For SiO2 (Fd-3m), at which pressure does the mean nearest-neighbour distance come to 1.5994 Å within 0.0008 Å? This is settled by rev-vdW-DF2 calculations in CP2K 2026.2. For reference, the available settings are 0, 1.5, 3 and 4.5 GPa, and no others.

First run at 0 GPa: 1.6153 Å. Current result too high. Physically, pressure usually brings the atoms closer together. That points towards 1.5 GPa, which returns 1.6096 Å.

A straight line through the last two runs reaches the target at about 4.2 GPa. The nearest setting available is 4.5 GPa, which gives 1.5991 Å. That is within the tolerance of the target, so the search stops here after three runs.